For Ni3Ag3Au2Sn4 (P2/m) I look for the strain along [100] under uniaxial stress at which the volume per atom comes to 18.398 Å³, within 0.005 Å³, using PBE calculations in VASP. I can only run the calculation at -0.5, 0, +0.5 and +1 %, so I will restrict the search to these settings.

To start, I take +1 % and get 18.432 Å³. So far the result is too high, and I know that stretching a crystal usually gives it more volume. That points me to +0.5 %. It gives 18.396 Å³. The result lies within the tolerance of the target, so I am done after two runs. For exactly 18.398 Å³, interpolation between the runs gives about +0.528 %.